**Search over pressure for a chosen lattice parameter a in Li2TaNbO6 (P4/m)**

Aim: find the pressure at which Li2TaNbO6 (P4/m) has a lattice parameter a of 5.34 Å, within 0.01 Å. Calculations with PBEsol in VASP 6.6.1. Settings that can be run are limited to 0, 2, 4, 6 and 8 GPa.

Run 1, at 0 GPa, gives 5.36 Å. The value is too high. Pressure usually shortens the lattice parameters, so the search moves to 4 GPa, which gives 5.31 Å. The last two runs, joined by a straight line, put the target near 1.6 GPa. At 2 GPa, the nearest setting, the result is 5.34 Å. That meets the target 5.34 Å within tolerance. Search stopped after three runs.